Calculations with BLYP (unnamed code) are used to find the volume per atom that brings the pressure of W (bcc) to 5.1 GPa, within 2.0 GPa. Calculations are available only at the following settings: 15.847, 16.027, 16.694 and 18.697 Å³.

The first run, at 16.027 Å³, gives 12.2 GPa. The current value is too high. Since a smaller volume means a higher pressure, the next run uses 18.697 Å³ and gives -24.3 GPa. A straight line through the last two runs reaches the target at about 16.55 Å³. The nearest available setting, 16.694 Å³, gives 0.0 GPa. The search ends without a match. Adjacent settings 16.027 Å³ and 16.694 Å³ bracket the target of 5.1 GPa, yet both results fall outside the tolerance. The nearest result is 0.0 GPa, from 16.694 Å³, and a straight line between the two reaches the target near 16.42 Å³.